Search over strain along [001] under uniaxial stress for Ca3Al2N4 (C2/c): the minimum direct gap should come to 2.380 eV within 0.010 eV. Calculations: PBEsol, CP2K. Geometry relaxation was done separately, with PBE. Only the settings -2, -1, 0, +1 and +2 % are open for runs.

The first run, at 0 %, gives 2.436 eV. Above target. To find the direction, a second run at +1 %: 2.486 eV. On a straight line through the last two runs, the target falls at about −1.1 %. The run at −1 %, closest to that, gives 2.384 eV. This meets the target within the tolerance, and no further runs are needed.